### Finding the strain along [0001] under uniaxial stress that gives BaTiO3 (R3m) the wanted minimum direct gap

We want to find the strain along [0001] under uniaxial stress at which BaTiO3 (R3m) has a minimum direct gap of 2.78 eV, give or take 0.02 eV. To find it, we run PBEsol in VASP. We can only run the calculation at a fixed set of settings, namely -1.6, -0.8, 0, +0.8 and +1.6 %.

So first we try 0 %. That gives 2.64 eV. That's too low, but one run doesn't tell us which way to go, so we try +1.6 % next. It gives 2.79 eV. This is close enough to the target of 2.78 eV, and we can stop. Interpolating between the runs, we'd hit exactly 2.78 eV at about +1.493 %.